What number of layers gives PbI2 (P6_3mc) the wanted minimum direct gap

I search for the number of layers that gives PbI2 (P6_3mc) a minimum direct gap of 2.886 eV (tolerance 0.030 eV), calculating with rev-vdW-DF2 in VASP. The settings available to me are 1, 2, 3 and 4 layers, and no others.

Run 1, at 3 layers, gives 2.281 eV. That is too low, and one run does not tell me which way to move, so I try 2 layers next. It gives 2.421 eV. Closer, but not there yet. I go on to 1 layer, which gives 2.876 eV. Close enough to 2.886 eV. I stop the search after three runs.

Table of all runs so far, in the order made:

| layers | minimum direct gap (eV) |
|---|---|
| 3 | 2.281 |
| 2 | 2.421 |
| 1 | 2.876 |